We set out to find which of 11 crystals that contain indium has a minimum direct gap of 1.5 eV, within 0.1 eV, calculating the minimum direct gap with HSE06 in VASP 6.6.1 for one candidate at a time. We took the crystal structures as relaxed earlier with PBEsol. We started from the known mean atomic mass of all candidates, given in the table below.

```
candidate           mean atomic mass (u)
Y3Al2InN6 (P3m1)                    43.3
AlIn2As3 (Imm2)                     80.2
CsInP2S6 (Imm2)                     50.2
GaInAsP (Pmm2)                      72.6
Cs2LiInCl4 (P4mm)                   66.2
AlIn3Sb3As (R3m)                   101.5
Sc2InN3 (C2/m)                      41.1
MgIn2S4 (spinel)                    54.6
Al2InSbAs2 (I-4m2)                  73.4
MgIn2Te4 (I-4)                     109.2
GaIn2As2P (I-4m2)                   80.0
```

Within crystals that contain indium, earlier results show the mean atomic mass and the minimum direct gap moving in opposite directions for the most part, with a higher mean atomic mass mostly meaning a smaller minimum direct gap, and this informed the order of the search.

The search opened with MgIn2S4, which gave 2.8 eV. That was higher than wanted, so the search continued with AlIn2As3, which has a higher mean atomic mass at 80.2 u. Its result was 1.2 eV. The last two results, joined by a straight line, suggest a mean atomic mass of about 75.4 u. The nearest remaining candidate is Al2InSbAs2 (73.4 u), for which we found 1.5 eV. The search therefore stopped with this crystal as the one being looked for.